The goal here is to find the strain along [111] under uniaxial stress at which HfN (rock salt) has a mean nearest-neighbour distance of 2.274 Å, within 0.001 Å. We answer this with MACE-MPA-0, using MACE 0.3.16. Keep in mind that the settings are fixed in advance. Only -1.2, 0, +1.2 and +2.4 % can be used.

We start at 0 %. This gives 2.267 Å. At this point the value is too low. It is known that stretching a crystal usually moves its atoms apart, so the search moves to +1.2 %. The result there is 2.270 Å.

A linear estimate from the last two runs puts the target near +2.8 %. The nearest setting we can use is +2.4 %. It gives 2.274 Å. Since this is close enough to 2.274 Å, the search is complete.